**Screening crystals that contain tin for a chosen mean nearest-neighbour distance**

We are looking for a mean nearest-neighbour distance of 2.6398 Å, within 0.0200 Å, among 8 crystals that contain tin. The mean nearest-neighbour distance is calculated for one crystal at a time, with SevenNet-l3i5 in SevenNet 0.13.0. We already know the mean atomic mass of every candidate, as listed below.

```
candidate           mean atomic mass (u)
CdSnP2 (P-4m2)                        73
Fe4Ge7Sn (Amm2)                       71
BaLaSn2O6 (R32)                       61
Sr3ZrSn2O9 (P-3m1)                    49
MgSnPb3S5 (I4mm)                      92
InAuSnO4 (Pmc2_1)                     71
CuAg2Sn3 (R-3c)                      106
Si2GeSn5 (Cm)                         90
```

To choose the next candidate, we use a trend from earlier results for crystals that contain tin: where the mean atomic mass is higher, the mean nearest-neighbour distance is mostly larger too.

Starting with CuAg2Sn3, we get 2.7553 Å.

Too high a result points to a lower mean atomic mass, and MgSnPb3S5, at 92 u, is calculated next, yielding 2.7031 Å.

Using a linear estimate through the last two points, we aim for a mean atomic mass of about 75 u. That leads us to CdSnP2, with 73 u, and the result is 2.5699 Å.

This is too low, so a crystal with a higher mean atomic mass is chosen next: Si2GeSn5, with a mean atomic mass of 90 u. It gives 2.6488 Å.

The result is close enough, so the search can stop here with this crystal.